At which share of Cd replaced by Zn does the lattice parameter b of CdSnO2 (Cm) come to 5.578 Å, to within 0.003 Å? This is answered here by SevenNet-l3i5+D3(BJ) calculations using SevenNet 0.13.0. Runs are limited to the following settings: 0, 33.3, 66.7 and 100 %.

A first calculation is made at 100 %, with the result 5.446 Å. At the outermost setting used in the first run, the value came out too low, which leaves only the settings on one side. Of these, 33.3 % is taken next and gives 5.578 Å. With this result inside the tolerance, the search is complete after two runs.